# Selection from crystals that contain selenium by maximum atomic spin moment

For 15 crystals that contain selenium, the aim was to find one with a maximum atomic spin moment of 0.752 μB, within 0.030 μB. The maximum atomic spin moment was obtained one candidate at a time, with PBE+D3(BJ) in VASP.

Listed below is the mean nearest-neighbour distance of each candidate, taken from earlier calculations.

| candidate | structure | mean nearest-neighbour distance (Å) |
|---|---|---|
| Fe4Te3Se | Amm2 | 2.4711 |
| V2Sn3Se2S8 | P3m1 | 2.5171 |
| VSe2 | P6_3/mmc | 2.4785 |
| V4Te2Se3S3 | Pm | 2.4301 |
| TiVSe2S2 | P2/m | 2.4075 |
| HfVSe3S | Pm | 2.4799 |
| VW3Se2S6 | P3m1 | 2.4136 |
| VSnSe3S | Pm | 2.4879 |
| VPtSe2S2 | P2/m | 2.4278 |
| Hf3V2Se10 | P-3m1 | 2.5987 |
| VAlSe2S2 | P2/m | 2.3744 |
| Ti2V2SeS7 | Pm | 2.3861 |
| TaVSe2S2 | P3m1 | 2.4514 |
| VW3Se4S4 | P-6m2 | 2.4574 |
| ReW3Se2S6 | P3m1 | 2.4259 |

In the search, use was made of earlier results for crystals that contain selenium, which show that a larger maximum atomic spin moment is mostly found together with a larger mean nearest-neighbour distance.

For VPtSe2S2, the first candidate, the maximum atomic spin moment came out as 1.255 μB. Too high a result was obtained, and the next candidate, VAlSe2S2, was picked for its smaller mean nearest-neighbour distance of 2.3744 Å. Its result is 0.417 μB. From a straight line through the last two results, a mean nearest-neighbour distance of about 2.3957 Å would be needed. Ti2V2SeS7, with 2.3861 Å, is the closest of those left and gave 0.770 μB. This agrees with the target of 0.752 μB within the tolerance, and the search was concluded with this crystal. In total, three runs were made.